Among 10 crystals that contain indium, the goal is a band gap of 1.36 eV, within 0.09 eV. Candidates are calculated individually with PBEsol using VASP. The mean atomic mass is already known for every candidate, as listed below.

```
candidate    structure  mean atomic mass (u)
LiInS2           I-42d                  46.5
In5SbAs2P2         R3m                  90.8
GaInN2          Pna2_1                  53.1
ScGa2InB4N8         C2                  28.4
YAl2InO6           R32                  35.4
InNiCuPd          Pmmm                  85.9
GaInBiAs         P-4m2                 117.1
TiInCo2N        P4/mmm                  58.9
ScIn3O6            R32                  48.5
GaInSe2         I4/mcm                  85.6
```

Earlier results for crystals that contain indium suggest that a higher mean atomic mass usually goes with a smaller band gap, and we use that to guide the choice. Starting with LiInS2, the calculated band gap is 2.18 eV. Since the result is too high, I moved to a crystal with a higher mean atomic mass, namely TiInCo2N (58.9 u), which gives 0.00 eV. A straight line through the last two results puts the target at a mean atomic mass of about 51.2 u. Of the remaining candidates, GaInN2 is closest, at 53.1 u, and it gives 0.62 eV. Drawing a straight line through the last two points, the target corresponds to a mean atomic mass near 46.2 u. The nearest remaining crystal is ScIn3O6 (48.5 u), which gives 2.10 eV. To sum up the four runs: the results and the search rule point to a mean atomic mass somewhere between 48.5 u and 53.1 u for the crystal we want. Looking through the candidates not yet tried, none has a mean atomic mass in that interval. The best result so far remains 2.10 eV, for ScIn3O6.